Among 11 crystals of three elements, which one has a minimum direct gap of 3.503 eV, within 0.100 eV? We calculate the minimum direct gap one candidate at a time with r2SCAN in GPAW 26.7.0. The starting point is a set of structures relaxed with PBE, a different method from the one behind these results. We already know the mean atomic mass of all the candidates:

| candidate | mean atomic mass (u) |
|---|---|
| NaHO (Cmcm) | 13.33 |
| HfGeO4 (P-4m2) | 52.52 |
| Al4BiSb3 (P-4m2) | 85.27 |
| Si3SnO8 (Immm) | 27.58 |
| SnCO4 (C2) | 32.45 |
| Sr2In2O5 (Ima2) | 53.88 |
| K2PtC2 (P-3m1) | 59.46 |
| HfSnO4 (P2_1/m) | 60.20 |
| K2PdAs2 (Cmcm) | 66.89 |
| YGa2N3 (P-3m1) | 45.06 |
| AlIn4Sb5 (I-4) | 109.51 |

What guides the choice is a trend in earlier results for crystals of three elements: where the mean atomic mass is higher, the minimum direct gap is mostly smaller.

First up is HfGeO4, which gives 1.434 eV. The value is too low. The next choice is therefore NaHO, which has a lower mean atomic mass of 13.33 u, and its result is 3.450 eV. That settles it: this crystal is the one we were looking for.